Which pressure gives NbAlO4 (P-4m2) a minimum direct gap of 2.29 eV, within 0.01 eV? Calculations with LDA in FLEUR settle this. We relax the crystal structures with PBE before these calculations. The workflow accepts only 0, 5, 10 and 20 GPa as settings, so the answer has to come from this list.

We begin with 0 GPa, which gives 2.15 eV. We begin at the edge of the range and get a value that is too low. This leaves one direction open, so we continue with 5 GPa and obtain 2.20 eV. Fitting a straight line to the last two runs puts the target near 14.0 GPa. We take 10 GPa, the closest setting, which yields 2.25 eV. We keep going the same way and try 20 GPa, which gives 2.32 eV. The search ends without a match. The neighbouring settings 10 GPa and 20 GPa bracket 2.29 eV, yet both results miss the tolerance. 20 GPa comes closest at 2.32 eV, and linear interpolation between the two puts the target at about 15.7 GPa.

For reference, the next table shows each run from this page in the order in which it was made.

```
pressure (GPa)  minimum direct gap (eV)
0                                  2.15
5                                  2.20
10                                 2.25
20                                 2.32
```